### Reaching a set Fermi velocity in LiAg (P3m1) by changing the strain along [11-20] under uniaxial stress

For LiAg (P3m1), which strain along [11-20] under uniaxial stress brings the Fermi velocity to 9.57 ×10⁵ m/s, within 0.01 ×10⁵ m/s? We calculate it with PBE, using the unnamed plane-wave code. Only 0, +1, +2 and +3 % are possible settings for a run here.

At +1 % the result is 9.54 ×10⁵ m/s.

The value falls short, but one run gives no direction. At 0 % we get 9.59 ×10⁵ m/s.

So the search ends without a match. 0 % and +1 % are adjacent settings that bracket 9.57 ×10⁵ m/s, but neither is close enough. Of the two, 0 % is closer, giving 9.59 ×10⁵ m/s. A linear estimate puts the crossing at about +0.4 %.